Target density for AlBPN (P-6m2): search over share of Al replaced by Ga

The share of Al replaced by Ga is sought at which AlBPN (P-6m2) has a density of 3.6 g/cm³, to within 0.1 g/cm³. The density is calculated with PBEsol+D3(BJ) using GPAW 26.7.0. Calculations are available only at the following settings: 0, 33.3, 66.7 and 100 %.

The first run, at 0 %, gives 2.6 g/cm³. The first run used the extreme setting at one end of the available range, and its value was already too low. Only settings on one side of it could therefore raise the value, and the next run used 66.7 %, which gave 3.3 g/cm³. From a straight line through the two latest runs, the target lies at about 95 %. The nearest setting available is 100 %. It gives 3.6 g/cm³. This is within the tolerance, and the search was stopped after three runs.